To find which of 10 crystals that contain lead reaches a density of states near the Fermi level of 0.22 states/eV per atom within 0.01 states/eV per atom, we ran PBE calculations in Quantum ESPRESSO 7.5, one candidate at a time.

Values of mean nearest-neighbour distance for all candidates were available from earlier calculations:

| candidate | structure | mean nearest-neighbour distance (Å) |
|---|---|---|
| TiNbPb2O6 | Pmm2 | 2.12 |
| LaAlPb | I4_1md | 2.95 |
| Sr2Pb3 | P4/mbm | 3.28 |
| SnPb | rock salt | 3.17 |
| CaFe2PbO6 | P4/mmm | 2.06 |
| InPb | R-3m | 3.47 |
| SrFe2PbO6 | P4/mmm | 2.09 |
| CaAl2SiPb | P3m1 | 2.70 |
| Ge2SnPb | P3m1 | 2.72 |
| CuPbPF | P4/mmm | 2.30 |

Earlier results had shown that, for crystals that contain lead, the mean nearest-neighbour distance and density of states near the Fermi level mostly rise together, a larger mean nearest-neighbour distance going with a higher density of states near the Fermi level. This informed the choice. The first candidate was Sr2Pb3, and its density of states near the Fermi level came out as 0.58 states/eV per atom. This was too high, so a crystal with a smaller mean nearest-neighbour distance came next: TiNbPb2O6, whose mean nearest-neighbour distance is 2.12 Å. It gave 0.26 states/eV per atom. The value was above the target. We moved to a smaller mean nearest-neighbour distance and took CaFe2PbO6 (2.06 Å), which gave 0.21 states/eV per atom. This was the crystal we were looking for, so the search ended after three runs.